## Locating a wanted band gap among crystals that contain gallium

The question addressed here is which of 12 crystals that contain gallium has a band gap of 1.4 eV, within 0.2 eV. The band gap is calculated with G0W0@PBEsol in VASP for one candidate at a time. The geometries were not relaxed anew here, but taken from an earlier relaxation with PBEsol.

Already known for each candidate is the mean atomic mass, which the following table lists.

| candidate | mean atomic mass (u) |
|---|---|
| Y2GaInO6 (P-6m2) | 46 |
| Al2Ga2SbAs3 (P-4m2) | 67 |
| GaInN2 (P3m1) | 53 |
| AlGa2Sb3 (I-4m2) | 89 |
| Sc2GaN3 (I4/mmm) | 34 |
| GaAlN2 (R3m) | 31 |
| GaInAsP (Pmm2) | 73 |
| GaInAsP (R3m) | 73 |
| Cs2LiGaF6 (P-3m1) | 46 |
| Y2AlGaO6 (P-6m2) | 37 |
| Al2GaInO6 (R3) | 33 |
| Al2GaN3 (P-3m1) | 28 |

Earlier results for crystals that contain gallium show that those with a higher mean atomic mass mostly have a smaller band gap, and this trend guides the choice of candidates.

For the first candidate, GaInAsP (Pmm2), the result is 0.9 eV. The result lies below the target, so the next candidate should have a lower mean atomic mass. This is Al2Ga2SbAs3, whose mean atomic mass is 67 u, and it yields 1.4 eV. It follows that this is the crystal being looked for, found after two runs.